**Finding the biaxial strain in the (100) plane at which ZrGePb2N4 (Cm) reaches a given band gap**

At which biaxial strain in the (100) plane does the band gap of ZrGePb2N4 (Cm) reach 1.60 eV, within 0.01 eV? Calculations with LDA in CP2K 2026.2 answer this. The possible settings are -3, -2, -1 and 0 %, and no others.

The run at 0 % comes first and gives 1.67 eV.

Since the first run was already at an end of the range and came out too high, all remaining settings lie on one side. -1 % is next and gives 1.59 eV. The result is within tolerance, which ends the search after two runs.